In this section I look among 14 films that contain lead for one whose electron affinity is 3.708 eV, to within 0.050 eV. Each candidate was calculated in turn with LDA, using VASP 6.6.1. Earlier calculations provide the band gap of every candidate, and I collect them here.

```
candidate,crystal structure,film,band gap (eV)
BaPbTe2(110),–,"10 Å, Pb at the surface",0.7
SiPbO4(100),Pmn2_1,6.0 Å,0.4
SiPbC2(11-20),P3m1,5.1 Å,0.3
Sn2Pb3S5(001),–,"15 Å, Sn at the surface",0.5
CdPbTeSe(11-20),R3m,6.4 Å,1.5
Pb2TeSe(11-20),R-3m,8.8 Å,0.8
BaSnPbO4(001),–,"13 Å, Pb at the surface",2.4
Pb5SeS4(100),I4/mmm,8.3 Å,1.0
Pb3TeSeS(11-20),P3m1,6.4 Å,0.4
PbSe(110),rock salt,13.1 Å,0.7
CdPbTe2(11-20),R-3m,4.4 Å,0.9
SrPb2S3(001),–,"9 Å, Pb at the surface",1.0
Pb3SeS2(11-20),P-3m1,4.2 Å,1.5
BaCu2PbO3(100),–,"13 Å, Pb at the surface",1.0
```

For films that contain lead, previous results indicate that the electron affinity is mostly smaller when the band gap is larger. This tells me which candidate to take next.

1. For PbSe(110), the first candidate, I obtain 4.135 eV.
2. As the value is too high, I went on to CdPbTe2(11-20), whose band gap of 0.9 eV is larger. The calculation gives 4.126 eV.
3. This is too high, so I turned to a crystal with a larger band gap: Pb5SeS4(100), whose band gap is 1.0 eV. It gives 3.731 eV.

With this, I have found the crystal sought. The search took three runs.